One at a time, 12 films with (11-20) faces are calculated with PBE in VASP 6.6.1 until one gives a surface energy of 0.237 J/m² within 0.050 J/m². The table below lists the mean nearest-neighbour distance of each candidate, known from earlier calculations.

\begin{tabular}{lrrr}
\hline
candidate & crystal structure & film & mean nearest-neighbour distance (Å) \\
\hline
GeSnTeS(11-20) & R3m & 8.3 Å & 2.61 \\
CdTe(11-20) & wurtzite & 4.7 Å & 2.78 \\
In3SbAsN(11-20) & P3m1 & 6.3 Å & 2.45 \\
Al3Ga2Sb4As(11-20) & R3m & 8.7 Å & 2.62 \\
HgCdTe2(11-20) & R3m & 7.0 Å & 2.82 \\
Cs2O(11-20) & R-3m & 8.5 Å & 2.68 \\
NaSn2As2(11-20) & R-3m & 6.1 Å & 2.74 \\
MgSnTeC(11-20) & R3m & 7.8 Å & 2.29 \\
MgSnN2(11-20) & P3m1 & 8.6 Å & 2.03 \\
Zn2BeHg2Te5(11-20) & R3m & 4.4 Å & 2.59 \\
TiSiC2(11-20) & P6\_3mc & 6.4 Å & 1.87 \\
Zn5Se2S3(11-20) & R3m & 7.9 Å & 2.33 \\
\hline
\end{tabular}

Earlier results for films with (11-20) faces indicate that those with a larger mean nearest-neighbour distance mostly have a lower surface energy, which is used to guide the search.

The calculation for MgSnTeC(11-20) comes first and returns 0.369 J/m². A larger mean nearest-neighbour distance is needed, and Zn5Se2S3(11-20) (2.33 Å) is calculated next, returning 0.321 J/m². Since the value is too high, In3SbAsN(11-20) is tried next, having a larger mean nearest-neighbour distance of 2.45 Å. It yields 0.261 J/m². With this, the crystal sought is found after three runs.